We want the strain along [010] under uniaxial stress that brings the Fermi velocity of TiMo (Cmmm) to 4.32 ×10⁵ m/s, give or take 0.01 ×10⁵ m/s. Calculations with PBE, run in GPAW, are used to find it. Runs can only be done at -2.4, -1.6, -0.8 and 0 %. Nothing in between is available.

Starting at 0 %, the result is 4.38 ×10⁵ m/s. As the opening run used the end-most setting and the result was too high, the search can only go one way from here. -1.6 % gave 4.27 ×10⁵ m/s. On a straight line through the last two results, the target would lie at about -0.87 %. The nearest setting to hand is -0.8 %. It gives 4.32 ×10⁵ m/s. That is near enough to 4.32 ×10⁵ m/s. Search finished after three runs.